Out of 13 crystals that contain gallium, I wanted one whose elastic constant C12 came to 87.28 GPa within 3.00 GPa. I ran MACE-MPA-0+D3(BJ) calculations in MACE 0.3.16, one candidate after another.

I started from the formation energy values that earlier calculations had produced for the candidates:

| candidate | formation energy (eV/atom) |
|---|---|
| GaTlSeS (P3m1) | -0.365 |
| GaInTe2 (R3m) | -0.306 |
| AlGaAg2O4 (R-3m) | -1.771 |
| ScGa2InO6 (P-3m1) | -2.434 |
| GaBSbP (P3m1) | 0.004 |
| Sc3AlGaN5 (I4mm) | -1.470 |
| Al2GaIn3N6 (P3m1) | -0.548 |
| GaIn3Te4 (P3m1) | -0.282 |
| GaCuS2 (R-3m) | -0.449 |
| GaAlSb2 (P-4m2) | -0.103 |
| Ga4InP5 (R3m) | -0.341 |
| AlGaSeS (P3m1) | -0.716 |
| GaInSeS (P6_3mc) | -0.564 |

In earlier results for crystals that contain gallium, the elastic constant C12 was mostly lower when the formation energy was higher, which I used to pick the next candidate. I started with AlGaSeS, which gave 32.96 GPa. Too low, so I moved to a lower formation energy and tried AlGaAg2O4, whose formation energy is -1.771 eV/atom. The result was 88.03 GPa. Since that was close enough to 87.28 GPa, this crystal was the one sought.